At which pressure does the lattice parameter a of InFeAgPd (F-43m) reach 6.309 Å, give or take 0.005 Å? Calculations with PBEsol in the unnamed plane-wave code can answer that. The choice is limited to the settings that can actually be calculated, namely 0, 2, 4 and 8 GPa.

To begin with, a run at 0 GPa gives 6.337 Å. With the current value too high, we can use a simple physical fact. Pressure usually shortens the lattice parameters. Following this, the search moves to 2 GPa and obtains 6.308 Å.

With this result inside the tolerance, the search is complete after two runs. To hit 6.309 Å exactly, interpolation between the runs points to roughly 1.93 GPa.